## Search over thickness of a film with (110) faces for a target net spin moment per atom in Fe (bcc)

This section determines the thickness of a film with (110) faces required for Fe (bcc) to reach a net spin moment per atom of 2.446 μB within 0.020 μB. All runs were performed in GPAW at the PBE level. Runs can be carried out at 4, 8, 12 and 16 Å and at no other settings.

The search was started at 4 Å, where a value of 2.622 μB was obtained. A value that was too high was obtained with the first run, which used an extreme setting. Settings on one side only are left to be tried. 8 Å was run next and yielded 2.444 μB. The required value of 2.446 μB is reproduced within the tolerance. No further settings were tried.